Identifying which of the films that contain sulfur meets a set ionisation energy

Calculations with PBEsol in GPAW 26.7.0 were run on one candidate at a time to find which of 11 films that contain sulfur had an ionisation energy of 6.6 eV, within 0.1 eV. Values of mean nearest-neighbour distance for each candidate, taken from earlier calculations, were as follows.

```
candidate       crystal structure    film  mean nearest-neighbour distance (Å)
CaSO4(110)                  F-43m   9.0 Å                                1.589
BaS2(001)                    Cmcm  15.0 Å                                2.458
Zn2CdHgS4(010)                 Cm   3.9 Å                                2.296
ZnHgSeS(11-20)               P3m1   8.0 Å                                2.382
Ge4TeSeS2(010)                 Cm   9.9 Å                                2.481
SnSeS(110)                   Imma  10.6 Å                                2.565
MgS(001)                rock salt   7.8 Å                                2.544
ReMoTe2S2(110)               Imm2  10.0 Å                                2.449
Cd2SeS(11-20)                 R3m   4.2 Å                                2.476
VBS4(100)                     I-4   5.0 Å                                1.981
Na2S(001)                    Pnma  12.5 Å                                2.714
```

In earlier results for films that contain sulfur, a lower ionisation energy was mostly found where the mean nearest-neighbour distance was larger. This trend guided the search. Starting with Ge4TeSeS2(010), the result was 4.8 eV. Being too low, the value called for a crystal with a smaller mean nearest-neighbour distance. VBS4(100), at 1.981 Å, was chosen and gave 5.9 eV. A straight line through the last two results gave about 1.663 Å for the mean nearest-neighbour distance at the target. The candidate left closest to this was CaSO4(110), at 1.589 Å, and it gave 6.7 eV. The tolerance was met with this crystal, and the search ended.